This entry searches for the strain along [111] under uniaxial stress at which the volume per atom of SiSn (zinc blende) is 27.197 Å³, allowing 0.030 Å³. rSCAN calculations in VASP supply the values. The setup allows runs at -1, 0, +1 and +2 %, with no settings in between or beyond these.

The first run, at 0 %, gives 27.360 Å³. The value so far is too high. Since stretching a crystal usually gives it more volume, the next run moves to -1 %, which gives 27.188 Å³. The target of 27.197 Å³ is now met within the tolerance, so the search ends after two runs.